This search concerned the pressure needed for Si7Ge (Amm2) to reach a change in volume per atom of -2.8 %, within 0.2 %. The change in volume per atom was calculated with LDA, using CP2K. Runs were possible at 1.5, 3, 4.5 and 6 GPa and at no intermediate or further settings.

The search began at 4.5 GPa, which gave -4.3 %. The value was too low. Since one run alone did not show which way to go, a second run followed at 3 GPa, giving -2.9 %. Since this fell within the tolerance, the search stopped after two runs.